### Screening crystals of two elements by minimum optical phonon frequency

Using SevenNet-l3i5 in SevenNet, we calculate the minimum optical phonon frequency of 10 crystals of two elements one after the other until one of them comes within 7.0 cm⁻¹ of 28.5 cm⁻¹. The candidates and their volume per atom, as known from earlier calculations, are these:

| candidate | structure | volume per atom (Å³) |
|---|---|---|
| InSb | wurtzite | 36.58 |
| RuO2 | rutile | 10.80 |
| CuIr | R-3m | 13.62 |
| HfSe2 | I4_1/amd | 26.93 |
| WMo2 | Fmmm | 16.01 |
| TiAl | P4/mmm | 16.22 |
| CrNi4 | I4/m | 10.92 |
| GaFe3 | Cu3Au type | 12.19 |
| V2Ni | antifluorite | 14.22 |
| Sc3Tl | Cu3Au type | 23.16 |

In crystals of two elements, as earlier results show, the minimum optical phonon frequency mostly decreases as the volume per atom becomes larger. This served as our guide in the search.

Our first candidate, CuIr, gives a minimum optical phonon frequency of 79.9 cm⁻¹.

Too high, so we move to a larger volume per atom. The candidate TiAl has 16.22 Å³ and gives 260.5 cm⁻¹.

The result for TiAl moved away from the target, against the rule of thumb, so the volume per atom is not all that counts. We continue the search. Since the value is too high, the next choice is InSb, with a larger volume per atom of 36.58 Å³. Its result is 25.5 cm⁻¹.

That matches the target of 28.5 cm⁻¹, and the search stops after three runs.